TaTlS3 (Pnma) and strain along [100] under uniaxial stress: a step-by-step search for a wanted volume per atom

Suppose we want the volume per atom of TaTlS3 (Pnma) to be 23.810 Å³, within 0.008 Å³. At which strain along [100] under uniaxial stress does this happen? We find out through calculations with r2SCAN, run in VASP 6.6.1. Only 0, +0.75, +1.5 and +2.25 % are available as settings for the runs, and any answer must be chosen from among them.

A first run at 0 % gives us 23.755 Å³.

Because the current value is too low, we need to push it the other way. Here a basic physical fact helps: stretching a crystal usually gives it more volume. Following it, we choose +0.75 % and obtain 23.808 Å³. The result lies within the tolerance, which means the search is finished. Reaching 23.810 Å³ took two runs.